**Crystals that contain bismuth screened for effective electron mass**

We look for an effective electron mass of 0.43 mₑ, within 0.05 mₑ, among 12 crystals that contain bismuth. Each candidate gets its own PBE calculation in GPAW. The minimum direct gap of every candidate has been calculated before. These values appear in the table.

```
candidate              minimum direct gap (eV)
ScBiO3 (R3m)                             3.429
PbBiSbO6 (P312)                          1.406
CaMg2Bi2 (P-3m1)                         0.509
Al3BiAs2O12 (C2)                         1.946
BiSbTe3 (Pmc2_1)                         0.634
Ca2Mg4Bi3As (Cm)                         0.494
Ag6BiSbSe6 (R3)                          1.206
CdBi2S4 (I-42d)                          1.344
LaScAlBiO6 (R3)                          2.607
BiSbS3 (C2)                              1.596
InBiTeS2 (Imm2)                          1.402
ZrCoBi (half-Heusler)                    1.708
```

The choice is guided by earlier results. For crystals that contain bismuth, a larger minimum direct gap mostly means a larger effective electron mass. First comes CaMg2Bi2. The calculated effective electron mass is 0.04 mₑ. Too low. Next comes Ag6BiSbSe6, whose minimum direct gap is larger at 1.206 eV. Its result is 0.38 mₑ. The result matches the target within the tolerance. The search ends with this crystal after two runs.